### Screening of crystals that contain bismuth for a target band gap

Calculations with PBEsol+D3 in SIESTA 5.4.2 are used to find, among 12 crystals that contain bismuth, one with a band gap of 0.29 eV within 0.05 eV. Each calculation treats a single candidate.

The following table lists the candidates together with their formation energy, taken from earlier calculations.

```
candidate     structure  formation energy (eV/atom)
Bi2Te2Se           R-3m                      -0.312
BiSbSe3             R3m                      -0.350
InBiTeSe2           R3m                      -0.381
K2BiSbO6             R3                      -1.442
GaIn3Bi2As2       P-4m2                      -0.053
AgBiPCl             R3m                      -0.259
KBiO3              R-3c                      -1.159
Bi2Sb2Te3Se3         Pm                      -0.247
KBiO3               R-3                      -1.235
BiSbTeSe2           R3m                      -0.261
LiBiO3             R-3c                      -1.220
Al2BiAs            P3m1                      -0.091
```

Among crystals that contain bismuth, a higher formation energy has mostly gone with a smaller band gap in earlier results, and the choice is made accordingly.

For Al2BiAs, the first candidate, the calculation gives 0.00 eV. The result falls short of the target. The next candidate is therefore InBiTeSe2, whose formation energy is lower at -0.381 eV/atom. Its result is 0.34 eV. With this result the search among the crystals is complete, after two runs.